The aim is to find, among 13 crystals of space group Pm-3n, a crystal whose lattice parameter a is 4.740 Å to within 0.020 Å. The lattice parameter a was computed with PBEsol in VASP 6.6.1, one candidate at a time.

Before the search, the mean atomic mass of each candidate was already available. It is listed below.

| candidate | mean atomic mass (u) |
|---|---|
| RuW3 | 163 |
| Nb3Si | 77 |
| Al3Pt | 69 |
| Nb3Sn | 99 |
| V3Sn | 68 |
| Nb3Pb | 121 |
| Nb3Ge | 88 |
| Fe3Si | 49 |
| Mo3Ge | 90 |
| ReMo3 | 119 |
| VSi3 | 34 |
| V3Cu | 54 |
| Nb3Al | 76 |

In earlier results for crystals of space group Pm-3n, the mean atomic mass and the lattice parameter a mostly rise together, so that a higher mean atomic mass goes with a larger lattice parameter a. We use this to pick candidates.

A first calculation for Nb3Pb gives 5.303 Å.

Too high a value calls for a lower mean atomic mass. The next candidate is Fe3Si, at 49 u, and it gives 4.442 Å.

The linear estimate based on the last two results is a mean atomic mass of about 74 u. We therefore calculated Nb3Al, whose mean atomic mass of 76 u is the closest among those left, and obtained 5.140 Å.

Since the result is too high, we moved to a lower mean atomic mass and calculated V3Cu (54 u), obtaining 4.652 Å.

From the last two results, a straight line suggests a mean atomic mass of about 58 u. The nearest candidate still available is V3Sn, with 68 u, and its result is 4.901 Å.

We ended the search at this point. Both the values obtained so far and the rule used to pick candidates indicate that the wanted crystal should have a mean atomic mass between 54 u and 68 u. No candidate left untried lies in this window. The nearest value came from V3Cu (4.652 Å).